## Screening films with (11-20) faces for a set value of ionisation energy

This search runs through 12 films with (11-20) faces to find an ionisation energy of 7.427 eV, allowing 0.100 eV. Calculations with PBE0@PBE in GPAW 26.7.0 are done for one crystal at a time. The crystal structures were relaxed beforehand with PBEsol. The table lists the band gap of each candidate, taken from earlier calculations.

<table>
<tr><th>candidate</th><th>crystal structure</th><th>film</th><th>band gap (eV)</th></tr>
<tr><td>NaSbTe2(11-20)</td><td>R-3m</td><td>10.9 Å</td><td>1.6</td></tr>
<tr><td>MgCdS2(11-20)</td><td>P3m1</td><td>8.2 Å</td><td>4.2</td></tr>
<tr><td>AlGaB2N4(11-20)</td><td>P3m1</td><td>7.2 Å</td><td>4.2</td></tr>
<tr><td>CaLiAlF6(11-20)</td><td>P312</td><td>10.0 Å</td><td>9.2</td></tr>
<tr><td>CdZnS2(11-20)</td><td>P3m1</td><td>5.9 Å</td><td>4.1</td></tr>
<tr><td>ZnHgSeS(11-20)</td><td>R3m</td><td>6.1 Å</td><td>2.9</td></tr>
<tr><td>MgGeO3(11-20)</td><td>R-3</td><td>9.9 Å</td><td>5.1</td></tr>
<tr><td>Ga3As2P(11-20)</td><td>P3m1</td><td>9.9 Å</td><td>2.1</td></tr>
<tr><td>MgGeSe3(11-20)</td><td>R3c</td><td>6.6 Å</td><td>2.9</td></tr>
<tr><td>K4ZnAs2(11-20)</td><td>R-3m</td><td>5.7 Å</td><td>1.7</td></tr>
<tr><td>LaYO3(11-20)</td><td>P3m1</td><td>3.8 Å</td><td>5.0</td></tr>
<tr><td>Si3Ge(11-20)</td><td>R3m</td><td>3.9 Å, H-capped</td><td>3.5</td></tr>
</table>

Previous results for films with (11-20) faces relate the two properties. Those with a larger band gap mostly have a higher ionisation energy, and this directs the choice.

The calculation for CdZnS2(11-20), the first candidate, yields 7.222 eV.

The value lies below the target. Next comes MgCdS2(11-20), which has a larger band gap, namely 4.2 eV, and gives 7.434 eV.

This crystal is the one sought, and the search ends.